The question is at which pressure the band gap of AlCdS2Cl (P2/m) reaches 1.990 eV, within 0.010 eV. Calculations with r2SCAN in VASP answer it. No runs can be made at settings other than 0, 1.5, 3 and 4.5 GPa.

Run 1: 0 GPa. Result: 1.783 eV. The first run used a setting at one end of the range. Its result was too low. Only settings on one side now remain. The next run uses 3 GPa. It gives 1.927 eV. The last two results define a straight line. It meets the target near 4.3 GPa. The next run is at 4.5 GPa, the nearest available setting, and gives 1.993 eV. The target of 1.990 eV is met within the tolerance. The search stops here.